The goal is a band gap of 1.621 eV, within 0.100 eV, and the candidates are 13 crystals that contain aluminium. Calculations with SCAN in VASP 6.6.1 are done for one candidate at a time. The crystal structures had been relaxed with LDA before these calculations were run. Each candidate's mean atomic mass is already available and is shown in the table below.

```
candidate,mean atomic mass (u)
Ga3AlAs4 (Cm),66.98
Al6As5P (P3m1),47.29
Al3BN4 (P3m1),18.47
AlGaInN3 (P2_1),42.26
La2AlBiO6 (P4/mmm),60.98
Ta4AlGeC2 (P-6m2),105.93
GaAlAs2 (Cm),61.64
Ta6AlAg (Pm-3),152.57
ScAlN2 (P-6m2),24.99
Ti4AlGeC2 (P-6m2),39.39
Y2AlGa2InN6 (P1),45.26
AlAuPbAs2 (Pmmm),116.20
AlGa2P3 (Cm),43.23
```

Since earlier results for crystals that contain aluminium mostly pair a higher mean atomic mass with a smaller band gap, the mean atomic mass of each candidate serves as a guide to its band gap.

A first calculation for Ta6AlAg gives a band gap of 0.000 eV. This is too low, so the next candidate has a lower mean atomic mass: Ta4AlGeC2, whose mean atomic mass is 105.93 u. It gives 0.000 eV. That is too low. A candidate with a lower mean atomic mass is needed, so GaAlAs2 (61.64 u) comes next and gives 1.292 eV. A straight line through the last two results puts the target at a mean atomic mass of about 50.36 u. Of the candidates left, Al6As5P comes nearest, at 47.29 u, and it gives 1.662 eV. The result lies within the tolerance, which makes this the crystal the search set out to find.